Looking among 10 crystals that contain molybdenum for a formation energy of -0.161 eV/atom within 0.030 eV/atom. Formation energy is calculated for one candidate at a time, with PBE+D3(BJ) in GPAW. Each candidate with its known mean atomic mass:

| candidate | mean atomic mass (u) |
|---|---|
| VMoTe2S2 (P-6m2) | 77.7 |
| HfMoTeS3 (P3m1) | 83.0 |
| W3MoTe7Se (Pm) | 135.0 |
| Re3MoTe8 (Pm) | 139.6 |
| MoSeS (R3m) | 69.0 |
| ZrMoTeS3 (P3m1) | 68.5 |
| Mo3SnTe8 (Pm) | 118.9 |
| MoN (WC type) | 55.0 |
| ReW2MoSe8 (P3m1) | 106.8 |
| Hf2MoS6 (C2/m) | 71.7 |

Among crystals that contain molybdenum, a higher mean atomic mass has mostly gone with a higher formation energy in earlier results. The choice follows this.

Hf2MoS6 first: -1.301 eV/atom.

The value lies below the target, and a candidate with a higher mean atomic mass is taken: Re3MoTe8 (139.6 u), which gives -0.049 eV/atom.

By a straight line through the last two points, the target lies near 133.5 u in mean atomic mass. W3MoTe7Se (135.0 u) is nearest and gives -0.161 eV/atom.

It is within tolerance, so this is the crystal sought.